For In3BrO4 (P4/mmm), a mean nearest-neighbour distance of 2.2432 Å is wanted, within 0.0040 Å. The pressure that gives it is found from PBEsol calculations in VASP 6.6.1. The runs are limited to 0, 4, 8 and 16 GPa.

The search is started at 0 GPa. The result is 2.2898 Å. 4 GPa is chosen next. The reason is that the current value is too high and pressure usually brings the atoms closer together. The run at 4 GPa gives 2.2633 Å. By a linear estimate, about 7.0 GPa is needed. This is rounded to 8 GPa. There, 2.2425 Å is obtained. At 8 GPa, 2.2425 Å is obtained. This meets the target of 2.2432 Å. In all, three runs were made.